The aim is to find the pressure at which Ag3Sb (Cu3Au type) has a mean nearest-neighbour distance of 2.9541 Å (within 0.0090 Å), using PBEsol calculations carried out with Quantum ESPRESSO. Only the settings 0, 5, 10, 15 and 20 GPa were accessible in the calculations.

A value of 2.9730 Å is obtained in the first run, at 0 GPa.

Given that pressure usually brings the atoms closer together, and that the value so far is too high, the next setting is 5 GPa. It gives 2.9299 Å. Although 2.9541 Å falls between the results for the neighbouring settings 0 GPa and 5 GPa, neither comes within the tolerance. Of the two, 0 GPa is closer, giving 2.9730 Å. Interpolating linearly between them places the target at about 2.2 GPa.